# Finding the biaxial strain in the (100) plane that gives Si2GeN4 (Pm) a set band gap

At which biaxial strain in the (100) plane does the band gap of Si2GeN4 (Pm) come to 5.91 eV? We accept results within 0.03 eV. The calculations use PBE0@PBE in GPAW 26.7.0. The relaxation of the structures was done beforehand, with PBE. The runs are limited to -1.2, 0, +1.2 and +2.4 %.

We start at 0 %. The result is 5.76 eV. This is too low. One run does not show which way to go. So we make a second run at +2.4 %. It gives 5.28 eV.

The last two runs give a linear estimate of about -0.8 %. The nearest available setting is -1.2 %. It gives 5.92 eV. That is close enough to the target of 5.91 eV. The search stops here.